Calculations with LAK in VASP determine the thickness of a film with (110) faces at which the band gap of AlN (zinc blende) comes to 3.00 eV, within 0.01 eV. The crystal structures were relaxed beforehand with r2SCAN. Runs are available only at 6.2, 9.3, 12.4 and 15.5 Å.

A first calculation at 9.3 Å yields 3.16 eV. The value is above the target. To find the direction, a second run is made at 12.4 Å, giving 3.25 eV. The value moved away from the target. A run at 6.2 Å, in the opposite direction, gives 3.00 eV. The target of 3.00 eV is met within the tolerance, and the search is complete.